# Identification of a crystal with a prescribed minimum direct gap among crystals of space group Cmc2_1

Which of 13 crystals of space group Cmc2_1 has a minimum direct gap of 1.141 eV, within 0.100 eV, is examined here with r2SCAN in GPAW 26.7.0, the minimum direct gap being calculated for one candidate at a time.

For each candidate, the mean nearest-neighbour distance obtained in earlier calculations is given in the table below.

| candidate | mean nearest-neighbour distance (Å) |
|---|---|
| Ga2InAs3 | 2.49 |
| Ag2GeS3 | 2.31 |
| Li2GeS3 | 2.27 |
| Si2N2O | 1.67 |
| Na2GeS3 | 2.40 |
| Cs2S3 | 2.64 |
| Cs2Se3 | 2.87 |
| Li2S3 | 2.26 |
| Na2S3 | 2.42 |
| Ge2N2O | 1.79 |
| ScTaO4 | 1.95 |
| Cs2Te3 | 3.21 |
| GeSnSe2 | 2.64 |

For crystals of space group Cmc2_1, it is known from earlier results that the minimum direct gap is mostly smaller where the mean nearest-neighbour distance is larger. This relation served as a guide in the search. The search is begun with Li2GeS3, giving 2.993 eV. The value is too high, and Cs2Se3, having a larger mean nearest-neighbour distance of 2.87 Å, is therefore examined. It gives 1.123 eV. This crystal is therefore the one that was sought, and the search was concluded after two runs.